## Search over pressure for a chosen band gap of LaAlO3 (R-3c)

At which pressure does the band gap of LaAlO3 (R-3c) come to 3.885 eV, within 0.005 eV? This was determined from PBEsol calculations in VASP. The available settings are limited to 0, 3, 6, 9 and 12 GPa.

Starting at 0 GPa, the result is 3.948 eV.

A result that is too high at the edge of the range leaves only one direction open. Accordingly, 6 GPa was chosen next, giving 3.897 eV.

The last step went the right way but not far enough, so 12 GPa is tried next. It gives 3.835 eV.

The target is bracketed by 6 GPa and 12 GPa. At 9 GPa, which lies between them, 3.871 eV is obtained.

Between the adjacent settings 6 GPa and 9 GPa, the result passes through the target of 3.885 eV, but both values miss it by more than the tolerance. The best available setting is therefore 6 GPa, with 3.897 eV. A linear estimate puts the crossing at about 7.4 GPa.